The search covers 12 crystals that contain phosphorus. The goal is a formation energy of -1.210 eV/atom, within 0.090 eV/atom. Each candidate is calculated in turn with PBEsol in VASP. Earlier calculations give the volume per atom for each candidate. They are listed below.

```json
[
  {"candidate": "Mo2P2O", "structure": "R-3m", "volume per atom (Å³)": 17.7},
  {"candidate": "Al4Sb3P", "structure": "R3m", "volume per atom (Å³)": 27.0},
  {"candidate": "Ti2P", "structure": "P-62m", "volume per atom (Å³)": 14.3},
  {"candidate": "WPO4", "structure": "I4_1/a", "volume per atom (Å³)": 9.4},
  {"candidate": "Al4AsP3", "structure": "R3m", "volume per atom (Å³)": 21.1},
  {"candidate": "Cs3KP2O6F2", "structure": "Pmn2_1", "volume per atom (Å³)": 19.3},
  {"candidate": "CuGeP2", "structure": "I-42d", "volume per atom (Å³)": 18.4},
  {"candidate": "Ga2In4As5P", "structure": "Cm", "volume per atom (Å³)": 25.8},
  {"candidate": "YSc3P4", "structure": "R-3m", "volume per atom (Å³)": 19.1},
  {"candidate": "TlPI4", "structure": "Cmmm", "volume per atom (Å³)": 38.5},
  {"candidate": "TaAl2PO8", "structure": "P2", "volume per atom (Å³)": 9.0},
  {"candidate": "AlIn3AsP3", "structure": "P3m1", "volume per atom (Å³)": 24.7}
]
```

In crystals that contain phosphorus, volume per atom and formation energy mostly rise together, according to earlier results. So a larger volume per atom points to a higher formation energy. This guides the choice. The search starts with Ga2In4As5P. The result is -0.219 eV/atom. Since this exceeds the target, the search moves to a smaller volume per atom. Mo2P2O has 17.7 Å³ and gives -0.454 eV/atom. The result is above the target, so a crystal with a smaller volume per atom comes next. This is WPO4, with 9.4 Å³. Its result is -1.405 eV/atom. The result is below the target, so a crystal with a larger volume per atom comes next. This is Ti2P, with 14.3 Å³. Its result is -1.155 eV/atom. This crystal meets the target of -1.210 eV/atom. The search stops here.